Biaxial strain in the (001) plane and the density of HfTiVN3 (I4mm)

The aim is to find the biaxial strain in the (001) plane at which the density of HfTiVN3 (I4mm) reaches 8.561 g/cm³, within 0.030 g/cm³. This is determined by calculations with PET-OMat-S in UPET 0.3.1. The admissible settings for a run are limited to -1.2, 0, +1.2 and +2.4 %.

Starting at +1.2 %, the calculation gives 8.474 g/cm³.

At this stage the result was too low. It is known that stretching a crystal usually lowers its density. Accordingly, the search moved to −1.2 %, where the calculated value was 8.790 g/cm³.

A linear estimate from the last two runs places the target near +0.5 %. The closest available setting is 0 %, which gives 8.634 g/cm³.

For 0 % the result was 8.634 g/cm³, the closest obtained to the target of 8.561 g/cm³. It nevertheless lies outside the tolerance, as does the result for the other neighbouring setting, and no setting between 0 % and +1.2 % is available. Linear interpolation between them gives about +0.5 %.